This search looks for the share of Cl replaced by Br that brings the band gap of CsSrCl3 (Cm) to 4.212 eV, with a tolerance of 0.040 eV, using PBEsol+SOC calculations run in VASP. The geometries were taken from an earlier relaxation with PBEsol. Only the settings 0, 33.3, 66.7 and 100 % were available for the runs.

A first calculation at 33.3 % gives a value of 4.571 eV. The first value is too high. A run at 0 % is needed to establish the direction, and it gives 4.975 eV.

Drawing a straight line through the two most recent points gives roughly 63 % for the target. The closest setting we can use is 66.7 %, and it yields 4.285 eV. The change was in the right direction but too small, so we go on to 100 % and obtain 4.090 eV. Since the settings 66.7 % and 100 % are neighbours and their results bracket the target of 4.212 eV without either falling within the tolerance, no available setting satisfies the requirement. The closest is 66.7 %, which gives 4.285 eV. A straight-line estimate puts the target at about 79 %.

For reference, every run from the preceding steps is collected here in chronological order.

```
share replaced (%)  band gap (eV)
33.3                        4.571
0                           4.975
66.7                        4.285
100                         4.090
```